Selecting from crystals of three elements a crystal with a chosen formation energy

Calculations with PBE in SIESTA are used to find which of 11 crystals of three elements has a formation energy of −2.3043 eV/atom, within 0.0900 eV/atom. They are made for one candidate at a time. The table below lists the mean nearest-neighbour distance of each candidate, as known from earlier calculations.

| candidate | mean nearest-neighbour distance (Å) |
|---|---|
| Ag3SbSe3 (R3c) | 2.6103 |
| Ba3Nb2O8 (R-3m) | 2.0464 |
| Ta2Nb3C5 (P-6m2) | 2.2750 |
| KLi6Sc (R-3m) | 2.9966 |
| Al2CuAg2 (C2/m) | 2.7513 |
| CaNi2Si2 (I4/mmm) | 2.4707 |
| FeAsO3 (R3m) | 1.8875 |
| ZnCuO2 (C2/m) | 2.1380 |
| Na2SiO3 (Cmc2_1) | 1.8688 |
| TaNb3W4 (Cmmm) | 2.7667 |
| BaHgS2 (R-3m) | 2.5592 |

For crystals of three elements, previous results indicate that the mean nearest-neighbour distance and the formation energy tend to rise together, those with a larger mean nearest-neighbour distance mostly having a higher formation energy. We use this to pick candidates.

1. We begin with CaNi2Si2 and obtain −0.6583 eV/atom.
2. This is too high, so the next candidate should have a smaller mean nearest-neighbour distance: FeAsO3, with a mean nearest-neighbour distance of 1.8875 Å. It gives −1.0890 eV/atom.
3. To bring the value down, we move to a smaller mean nearest-neighbour distance and take Na2SiO3, at 1.8688 Å. The calculation gives −2.3386 eV/atom.

With this, the crystal that matches the target of −2.3043 eV/atom has been found.